**Thickness of a film with (10-11) faces as a means of setting the mean nearest-neighbour distance of VB2 (P6/mmm)**

This page records a search for the thickness of a film with (10-11) faces that brings the mean nearest-neighbour distance of VB2 (P6/mmm) to 1.868 Å (tolerance 0.002 Å), using r2SCAN+D3(BJ)-ATM as implemented in the unnamed code. The setting may take the values 3.9, 7.8, 11.7 and 15.6 Å and no others.

At 15.6 Å, the initial calculation yields 1.885 Å. With the first run at the outermost setting and its value too high, only settings on the opposite side are left to consider. The next run, at 7.8 Å, gives 1.868 Å. This agrees with the target of 1.868 Å within the tolerance, and the search ends after two runs.